The question here is which of 12 films with (010) faces that contain tungsten has a density of states near the Fermi level of 0.986 states/eV per atom, within 0.030 states/eV per atom. The density of states near the Fermi level was calculated with LDA in VASP 6.6.1, for one candidate at a time. Earlier calculations give the mean nearest-neighbour distance of every candidate. These values are collected in the table below.

| candidate | crystal structure | film | mean nearest-neighbour distance (Å) |
|---|---|---|---|
| VWO4(010) | Cmmm | 10.1 Å | 1.892 |
| TiTaW2(010) | Cmm2 | 4.5 Å | 2.604 |
| TaV2W3(010) | Cmmm | 4.4 Å | 2.539 |
| W3Mo(010) | Cmmm | 6.7 Å | 2.658 |
| W2MoSi5Ge(010) | Fmm2 | 13.6 Å | 2.533 |
| NbW(010) | Cmmm | 6.7 Å | 2.720 |
| IrWO4(010) | Cmmm | 9.9 Å | 1.948 |
| WP2(010) | Cmc2_1 | 22.2 Å | 2.264 |
| TaWSi(010) | – | 9 Å, Ta at the surface | 2.525 |
| Ta2W3MoSi3(010) | – | 9 Å, Mo at the surface | 2.498 |
| NbWB2(010) | Amm2 | 6.4 Å | 2.030 |
| NbWMo(010) | Fmm2 | 11.2 Å | 2.687 |

In earlier results for films with (010) faces that contain tungsten, the mean nearest-neighbour distance and the density of states near the Fermi level mostly rise together, so that a larger mean nearest-neighbour distance goes with a higher density of states near the Fermi level. We use this to pick candidates. A first calculation for VWO4(010) gives 0.555 states/eV per atom. This is too low, so the next candidate should have a larger mean nearest-neighbour distance. We chose WP2(010), with a mean nearest-neighbour distance of 2.264 Å, which gives 0.289 states/eV per atom. Here the rule of thumb does not hold: WP2(010) moves the result away from the target. Other factors besides the mean nearest-neighbour distance evidently matter, and the search continues. Since the result is too low, we moved to a larger mean nearest-neighbour distance and calculated NbW(010) (2.720 Å), obtaining 0.986 states/eV per atom. This crystal is the one we were looking for, and the search ends here.